Candidates for a given substitution energy among tin-doped crystals that contain lead

Among 9 tin-doped crystals that contain lead, a crystal with a substitution energy of -0.8 eV, within 0.1 eV, is sought. Candidates are calculated one after the other with PBEsol in VASP. For each candidate, the change in volume per atom has been determined in earlier calculations. These values are collected in the table below.

\begin{tabular}{lrrr}
\hline
candidate & crystal structure & defect & change in volume (\%) \\
\hline
PbCl2 & Pnma & Sn-doped, cell of 24 atoms & -0.15 \\
Cs2PbO3 & Cmc2\_1 & Sn-doped, cell of 36 atoms & -0.92 \\
Zr5Pb3 & P6\_3/mcm & Sn-doped, cell of 32 atoms & -0.30 \\
PbAs2O6 & P-31m & Sn-doped, cell of 27 atoms & 0.05 \\
MoPb2 & P6\_422 & Sn-doped, cell of 27 atoms & -0.58 \\
SrYPb6 & Fm-3m & Sn-doped, cell of 32 atoms & -0.34 \\
SiGe2Pb & R3m & Sn-doped, cell of 28 atoms & -0.70 \\
PbO2 & P4\_2/mnm & Sn-doped, cell of 24 atoms & -1.85 \\
Ge2PbC3 & P3m1 & Sn-doped, cell of 24 atoms & 2.64 \\
\hline
\end{tabular}

For tin-doped crystals that contain lead, it is known from earlier results that a larger change in volume per atom mostly goes with a higher substitution energy. Candidates are chosen with this in mind. A first calculation was made for Sn-doped SrYPb6, giving -0.1 eV. The last result lies above the target, which points to a crystal with a smaller change in volume per atom. Sn-doped Cs2PbO3, at -0.92 %, produces -2.3 eV. Drawing a straight line through the last two results gives a change in volume per atom of about -0.52 % for the target. Among those left, Sn-doped MoPb2 (-0.58 %) is nearest, and it yielded -0.8 eV. With this result, the crystal sought is identified, and the search is stopped.